Which biaxial strain in the (110) plane gives Zr3HfC4 (Pm-3m) the wanted volume per atom

To find the biaxial strain in the (110) plane at which the volume per atom of Zr3HfC4 (Pm-3m) is 12.39 Å³, within 0.04 Å³, I ran a series of calculations with PBEsol in the unnamed plane-wave code. Bear in mind that the calculations can be set up at -2.4, -1.2, 0, +1.2 and +2.4 % and at no other settings.

My starting point was 0 %, and the result there was 12.60 Å³. The value so far was too high, and since stretching a crystal usually gives it more volume, the next setting had to lie on the side that corrects this. I chose -1.2 %, which gave 12.38 Å³. Since this lies within the tolerance, the search was complete after two runs. An interpolation between the runs puts exactly 12.39 Å³ at around -1.15 %.